We want to find the share of Br replaced by Cl at which the formation energy of Rb2SnBr6 (Fm-3m) comes to -1.38 eV/atom, to within 0.01 eV/atom, using PBEsol calculations in VASP. The setup allows runs at 0, 33.3, 66.7, 83.3 and 100 % only, and nothing in between.

The search begins at 33.3 %, with a result of -1.42 eV/atom.
The value is below the target. With only one point we cannot yet see the direction, so the next run was at 83.3 %, giving -1.52 eV/atom.
Drawing a straight line through the last two results puts the target at roughly 13 %. The next run was therefore at 0 %, the nearest available setting, and gives -1.36 eV/atom.
The search ends without a match. The target, -1.38 eV/atom, falls between the results for the neighbouring settings 0 % and 33.3 %, and both lie outside the tolerance. We report 0 %, with -1.36 eV/atom, as the closest. A linear interpolation suggests the target would be reached at about 11 %.

For reference, all of these runs are collected in the following table in the order they were carried out.

| share replaced (%) | formation energy (eV/atom) |
|---|---|
| 33.3 | -1.42 |
| 83.3 | -1.52 |
| 0 | -1.36 |